Matching a maximum zone-centre phonon frequency without LO shift specification within crystals with the rock-salt structure

To find which of 10 crystals with the rock-salt structure reaches a maximum zone-centre phonon frequency without LO shift of 416 cm⁻¹ (within 9 cm⁻¹), candidates were run one by one with LDA in CP2K. For each candidate, the mean nearest-neighbour distance is already known from earlier calculations:

```
candidate  mean nearest-neighbour distance (Å)
LaS                                      2.894
ZrSb                                     2.869
CdTe                                     2.986
FeO                                      2.096
MnS                                      2.448
LaSe                                     2.997
ZrO                                      2.248
AlN                                      2.002
VN                                       2.023
MnO                                      2.137
```

Within crystals with the rock-salt structure, the mean nearest-neighbour distance and the maximum zone-centre phonon frequency without LO shift have tended to move in opposite directions: those with a larger mean nearest-neighbour distance mostly have a lower maximum zone-centre phonon frequency without LO shift. This informs the choice. A first calculation for MnO returns 393 cm⁻¹. With the result too low, the search moves to VN, whose mean nearest-neighbour distance is 2.023 Å, a smaller value. It yields 407 cm⁻¹. Target of 416 cm⁻¹ met. This crystal is the one the search was after.